### ZnGeN2 (Pna2_1): adjusting share of Ge replaced by Si to reach a chosen mean nearest-neighbour distance

Task for ZnGeN2 (Pna2_1): tune the share of Ge replaced by Si until the mean nearest-neighbour distance hits 1.8518 Å, within 0.0040 Å. All runs use MACE-MPA-0 in MACE. The only settings we can calculate are 0, 25, 50, 75 and 100 %.

First run at 0 %: 1.9244 Å.

Since the first run already uses an extreme setting and its value is too high, the search can only move one way. 50 % is next and gives 1.8512 Å.

The value is close enough to 1.8518 Å, so the search closes after two runs.

An interpolation between the runs puts an exact 1.8518 Å near 49.6 %.